# The volume per atom of NbAlRu2 (P4/mmm) as a function of biaxial strain in the (100) plane

At which biaxial strain in the (100) plane does the volume per atom of NbAlRu2 (P4/mmm) reach 14.461 Å³, within 0.010 Å³? This is answered by calculations with r2SCAN in GPAW. The admissible settings are -1.5, -1, -0.5 and 0 %, and no values between them are computed.

The first run, at 0 %, gives 14.636 Å³.

The value so far is too high. Since stretching a crystal usually gives it more volume, the next setting is -1 %, which gives 14.455 Å³.

The result lies within the tolerance of the target value, and the search stops after two runs.